This page records a search among 15 crystals that contain copper for a refractive index of 2.467 (tolerance 0.040). Each candidate was calculated individually with PBEsol as implemented in the unnamed plane-wave code. The band gap of each candidate is known from earlier calculations and is listed in the table below.

\begin{tabular}{lrr}
\hline
candidate & structure & band gap (eV) \\
\hline
CuBSe2 & I-42d & 1.35 \\
AlCuS2 & R-3m & 1.32 \\
Al2GaCu3S6 & C2/m & 0.94 \\
MgZnAlCuTe4 & I-4 & 1.33 \\
VCu3S4 & P-43m & 1.05 \\
Sc2InCu3O6 & C2/m & 1.82 \\
LiTaCu2Te4 & P-42m & 1.00 \\
Cu2B2SeS3 & C2 & 1.45 \\
AlCuO2 & P6\_3/mmc & 1.97 \\
CuAg2SeC3S2N3 & Cm & 1.89 \\
YCuO2 & P6\_3/mmc & 2.64 \\
LaY2Cu3O6 & C2/m & 2.50 \\
Na2CuPS4 & I-4 & 2.07 \\
CuScO2 & R-3m & 2.19 \\
CuCNO & P6\_3mc & 1.35 \\
\hline
\end{tabular}

Among crystals that contain copper, a larger band gap has in earlier results mostly gone together with a lower refractive index, and the search makes use of this. The search begins with VCu3S4, which gives 2.751. The value lies above the target. CuBSe2, whose band gap is larger at 1.35 eV, is therefore calculated next and gives 3.155. Against the rule of thumb, CuBSe2 takes the result further from the target. This indicates that the band gap does not account for everything, and the search is continued. To lower the result, a candidate with a larger band gap is needed. LaY2Cu3O6, at 2.50 eV, gives 2.245. Linear estimate from the last two results: a band gap of about 2.22 eV. The closest remaining candidate is CuScO2, at 2.19 eV. It gives 2.474. This crystal meets the target within the tolerance and is the one sought.